Among 12 crystals of space group P3m1, which one has a transverse speed of sound of 1.2 km/s? The tolerance is 0.1 km/s. Candidates are calculated one after another with PET-OMat-S in UPET.

For every candidate, the mean atomic mass is known in advance. It is listed below.

| candidate | mean atomic mass (u) |
|---|---|
| Mg4Se3S | 45.77 |
| CuAuBiSb | 147.81 |
| Mg3Hg3SeS5 | 76.16 |
| TaSi4C5 | 35.33 |
| ZrTi2CN2 | 37.83 |
| MnZn2CdO4 | 45.26 |
| Cu3AgPt2 | 114.78 |
| Al3CoCu | 40.69 |
| VSi5C6 | 21.95 |
| ScAgS2 | 54.24 |
| Si12SnC3 | 30.74 |
| SiGe4Sn | 72.89 |

Earlier results for crystals of space group P3m1 show that those with a higher mean atomic mass mostly have a lower transverse speed of sound. This trend guides the choice of candidates.

We start with Si12SnC3. The calculation gives 4.3 km/s.

The value is above the target. The next candidate needs a higher mean atomic mass. Cu3AgPt2 has 114.78 u and gives 2.1 km/s.

The target is lower than this result. A candidate with a higher mean atomic mass is therefore chosen. CuAuBiSb, at 147.81 u, gives 1.2 km/s.

The tolerance is met by this crystal. The search took three runs in total.